### Crystals that contain cadmium screened for a given Debye temperature

The task was to find which of 9 crystals that contain cadmium had a Debye temperature of 231 K, within 2 K. The Debye temperature was calculated with PBEsol in VASP for one candidate at a time. The table below gives the mean nearest-neighbour distance for each candidate, taken from calculations made earlier.

\begin{tabular}{lr}
\hline
candidate & mean nearest-neighbour distance (Å) \\
\hline
Cs2CdPbF6 (Fm-3m) & 2.458 \\
ZnCd2HgSe3S (Pm) & 2.489 \\
CdPbSe2 (R-3m) & 2.888 \\
Cd4SeS3 (P-43m) & 2.543 \\
ZnCdTe2 (P-4m2) & 2.685 \\
CdHg2Te2S (P3m1) & 2.674 \\
CaMg2CdSe4 (Cm) & 2.607 \\
Cd4TeSeS2 (I-4) & 2.580 \\
Be3Cd3Se5S (P3m1) & 2.322 \\
\hline
\end{tabular}

Among crystals that contain cadmium, earlier results indicated that the Debye temperature was mostly lower where the mean nearest-neighbour distance was larger. The search was guided by this. The first candidate was Cd4SeS3, whose Debye temperature came out at 209 K. That was too low, so a crystal with a smaller mean nearest-neighbour distance came next: Cs2CdPbF6, whose mean nearest-neighbour distance was 2.458 Å. It gave 231 K. At 231 K, the result for Cs2CdPbF6 met the target of 231 K, and the search was complete after two runs.